We want to find the strain along [001] under uniaxial stress at which the uniaxial stress of Al4Sb2AsP (Cm) reaches 2.3 GPa, within 0.2 GPa. To answer this, we run MACE-MPA-0 calculations in MACE 0.3.16. Calculations can be run only at the settings -3, -1.5, +1.5 and +3 %.

Our starting point is +1.5 %. There the result is 1.2 GPa. We know that more stretching needs more tensile stress. With the current value too low, this points to +3 % as the next setting, and the run there gives 2.3 GPa. With this, the target of 2.3 GPa is met within the tolerance, and we stop.